The aim was a density of 5.14 g/cm³ for KLaTi2O6 (Amm2), with a tolerance of 0.01 g/cm³, reached by varying the biaxial strain in the (001) plane. All runs were done in the unnamed code at the PBEsol level. Runs were available for -0.5, 0, +0.5 and +1 %, and only for these.

The run at 0 % came first and yielded 5.22 g/cm³. +0.5 % was run next and gave 5.18 g/cm³. It lay on the side indicated by physics, since stretching a crystal usually lowers its density and the value so far had been too high.

From the last two runs, a linear estimate placed the target near +1.00 %. Since +1 % was the closest available setting, it was used, giving 5.15 g/cm³. The result lay within the tolerance of the target, so no further runs were made.

All runs are collected in the table below, in the sequence in which they were performed.

```
strain (%)  density (g/cm³)
0                      5.22
0.5                    5.18
1                      5.15
```